## Finding a crystal with the right transverse speed of sound among crystals that contain silicon

Which of 12 crystals that contain silicon has a transverse speed of sound of 4.151 km/s, within 0.100 km/s? We calculate the transverse speed of sound with PBE in the unnamed code, one candidate at a time. Earlier calculations give the volume per atom for every candidate, as shown in the following table.

```
candidate,structure,volume per atom (Å³)
Si9Ge3N16,P1,11.19
Si4GePbN8,Pm,12.10
MgCu2SiS4,Pmn2_1,19.06
Ta4SiC3,Pm-3m,12.66
ZrHfSiGeO8,Pmmm,11.14
SiC,wurtzite,10.50
CoSi,P2_13,10.87
MgZnSi4O10,Amm2,9.84
CaSiGe,R3m,23.44
Si5GeC4,I-4,12.23
Si4Ge5Sn,I-4m2,23.37
Hf2SiC,P4/mmm,15.90
```

Earlier results for crystals that contain silicon show that those with a larger volume per atom mostly have a lower transverse speed of sound. We can use this to guide our choice.

To begin, we take SiC, which gives 7.622 km/s. The result is above the target. Following the rule of thumb, we move to a larger volume per atom and choose Si4Ge5Sn (23.37 Å³), which gives 3.395 km/s. Too low. The next candidate should have a smaller volume per atom, so we take Hf2SiC, at 15.90 Å³, and get 3.040 km/s. This is a reminder that a rule of thumb can fail: Hf2SiC took us further from the target. The volume per atom is not the only factor, so we keep searching. We are below the target, so we go to Si4GePbN8, whose volume per atom of 12.10 Å³ is smaller. This gives 3.823 km/s. If the volume per atom and the result were linked by a straight line, the target would sit at about 10.51 Å³. We choose CoSi, whose volume per atom of 10.87 Å³ is closest, and get 4.180 km/s. We are now close enough to the target of 4.151 km/s, and this crystal is the one we wanted.